The aim was to find which of 12 crystals that contain lead had a formation energy of -2.91 eV/atom, within 0.10 eV/atom. The formation energy was calculated with PBE in Quantum ESPRESSO 7.5 for one candidate at a time. For each candidate, the mean nearest-neighbour distance obtained in earlier calculations is listed in the table that follows.

```json
[
  {"candidate": "BaPbP", "structure": "P-6m2", "mean nearest-neighbour distance (Å)": 3.129},
  {"candidate": "HgPtPb4", "structure": "I422", "mean nearest-neighbour distance (Å)": 3.065},
  {"candidate": "CsPbCl3", "structure": "Amm2", "mean nearest-neighbour distance (Å)": 3.035},
  {"candidate": "NbAlPb2O6", "structure": "P4/mmm", "mean nearest-neighbour distance (Å)": 2.108},
  {"candidate": "MnCoPb", "structure": "P6_3/mmc", "mean nearest-neighbour distance (Å)": 2.656},
  {"candidate": "SrHf2PbO6", "structure": "P4/mmm", "mean nearest-neighbour distance (Å)": 2.246},
  {"candidate": "Sr2ZrPbO6", "structure": "P4/mbm", "mean nearest-neighbour distance (Å)": 2.222},
  {"candidate": "Zn2Hg3PbS6", "structure": "P3m1", "mean nearest-neighbour distance (Å)": 2.500},
  {"candidate": "Ba3PbF8", "structure": "Pm-3m", "mean nearest-neighbour distance (Å)": 2.652},
  {"candidate": "SnPb", "structure": "rock salt", "mean nearest-neighbour distance (Å)": 3.168},
  {"candidate": "Sc2PbS4", "structure": "Pnma", "mean nearest-neighbour distance (Å)": 2.643},
  {"candidate": "Li4PbSe2I2", "structure": "P4/mmm", "mean nearest-neighbour distance (Å)": 2.700}
]
```

Among crystals that contain lead, a larger mean nearest-neighbour distance had been found mostly to go with a higher formation energy in earlier results. The search made use of this trend.

The search began with SnPb, which gave a formation energy of 0.15 eV/atom. As the value exceeded the target, the next candidate was SrHf2PbO6, whose mean nearest-neighbour distance was smaller at 2.246 Å. The result was -2.94 eV/atom. This crystal matched the target of -2.91 eV/atom, and the search ended after two runs.